### Crystals of space group I4/mmm with a prescribed formation energy

This entry seeks, among 16 crystals of space group I4/mmm, one with a formation energy of -0.35 eV/atom, within 0.07 eV/atom. The formation energy is calculated for one candidate at a time with PBEsol in GPAW.

Each candidate's mean nearest-neighbour distance, taken from earlier calculations, is shown in the following table.

| candidate | mean nearest-neighbour distance (Å) |
|---|---|
| VAg8 | 2.846 |
| SrCo2P2 | 2.386 |
| Zr3RuN4 | 2.202 |
| Cs2SnPbBr2Cl4 | 3.015 |
| CsO2 | 1.854 |
| Ti2NbN3 | 2.097 |
| CoPtMo2 | 2.639 |
| BaLi2Ga2 | 2.764 |
| YCo2Ge2 | 2.455 |
| Te5Se3 | 2.955 |
| Hf4CN2 | 2.231 |
| K2MgH2F2 | 2.214 |
| Ti3Al | 2.780 |
| ScNi2Si2 | 2.384 |
| ScMn4Al8 | 2.540 |
| Ge3SeS2 | 2.651 |

The choice is guided by earlier results for crystals of space group I4/mmm: those with a larger mean nearest-neighbour distance mostly have a higher formation energy.

The search opens with SrCo2P2, whose formation energy comes out as -0.89 eV/atom. Since the result falls short of the target, Ge3SeS2 follows, its mean nearest-neighbour distance being larger at 2.651 Å. The result is -0.27 eV/atom. Joining the two latest results by a straight line points to a mean nearest-neighbour distance of roughly 2.617 Å. CoPtMo2, with 2.639 Å, is nearest among those left and yields -0.16 eV/atom. CoPtMo2 does not follow the rule of thumb: its result lies further from the target. The mean nearest-neighbour distance is only part of the picture. With the result too high, ScMn4Al8 is chosen for its smaller mean nearest-neighbour distance of 2.540 Å. It returns -0.35 eV/atom. Here the crystal that was looked for is found, and no further candidates are needed.